Search across 13 crystals of space group P6_3/mmc. Target density: 21.49 g/cm³ ± 0.30 g/cm³. Each candidate is run with PBEsol+D4 in VASP.

Mean atomic mass is already known for all candidates:

| candidate | mean atomic mass (u) |
|---|---|
| Hf2S | 129.68 |
| Tc | 97.00 |
| In2Sb | 117.13 |
| Ag | 107.87 |
| WS2 | 82.65 |
| MoTe2 | 117.05 |
| MoSe2 | 84.63 |
| Ni2Si | 48.49 |
| C | 12.01 |
| Re | 186.21 |
| BN | 12.41 |
| MoS2 | 53.36 |
| Ge | 72.63 |

Guide for the selection: in earlier results for crystals of space group P6_3/mmc, mean atomic masses and densities mostly rise together.

1. Starting point In2Sb, result 7.64 g/cm³.
2. This lies below the target. A crystal with a higher mean atomic mass is tried next: Re, at 186.21 u. The result is 21.47 g/cm³.

This crystal is the one the search was looking for.